### CsPbBr3 (Pnma): setting the volume per atom through the choice of share of Cs replaced by Tl

The question is at which share of Cs replaced by Tl the volume per atom of CsPbBr3 (Pnma) reaches 36.9 Å³, within 0.1 Å³. I approached it with AM05 calculations in SIESTA. It should be said that the calculations are restricted to 0, 25, 50 and 75 %.

At 50 %, the calculation gives 37.2 Å³. Too high, but with only one run the direction is unknown. A run at 25 % gave 38.2 Å³.

Since the previous step went the wrong way, 75 % was tried next and gave 36.9 Å³. At 75 %, the result of 36.9 Å³ meets the target of 36.9 Å³. This took three runs.

The full set of runs, in the order in which they were carried out, is given below.

```json
[
  {"share replaced (%)": 50, "volume per atom (Å³)": 37.2},
  {"share replaced (%)": 25, "volume per atom (Å³)": 38.2},
  {"share replaced (%)": 75, "volume per atom (Å³)": 36.9}
]
```